**Solution: a crystal among crystals of space group P3m1 with a set band gap**

Among 12 crystals of space group P3m1, we look for one with a band gap within 0.080 eV of 0.729 eV. Calculations with HSE06 in VASP 6.6.1 are run for one candidate at a time. All crystal structures had first been relaxed with r2SCAN, and the calculations start from these.

The mean atomic mass of every candidate is already known and is listed below.

```
candidate    mean atomic mass (u)
Al3GaIn2P6                  47.18
KMgBiH6                     30.94
Cd3HgTe2Se2                118.87
In6Sb5As                   114.39
Al3GaIn2Sb6                 92.57
AlGaInP3                    50.74
Zn6Te3Se2S                  80.42
MgSnPbS3                    74.40
Al3GaIn2As6                 69.15
Zn3Te2S                     80.57
Zn5CuO6                     40.54
Cd3TeS2                     88.16
```

Earlier results for crystals of space group P3m1 show that those with a higher mean atomic mass mostly have a smaller band gap. This guides the choice.

1. First, Al3GaIn2P6 is calculated. The result is 2.005 eV.
2. Since the value is too high, we choose Zn3Te2S, whose mean atomic mass is higher, at 80.57 u. Its result is 1.365 eV.
3. The linear estimate from the last two results is a mean atomic mass of about 113.75 u. Of the crystals left, In6Sb5As, at 114.39 u, is nearest, and it gives 0.000 eV.
4. From a straight line through the two latest results, we expect the target near a mean atomic mass of 96.33 u. The nearest remaining candidate is Al3GaIn2Sb6, with 92.57 u, which gives 0.598 eV.
5. A linear estimate based on the last two results points to a mean atomic mass of about 87.79 u. We take Cd3TeS2, whose mean atomic mass of 88.16 u is closest among those left, and get 0.781 eV.

Its value matches the target of 0.729 eV within the tolerance, and the search stops after five runs.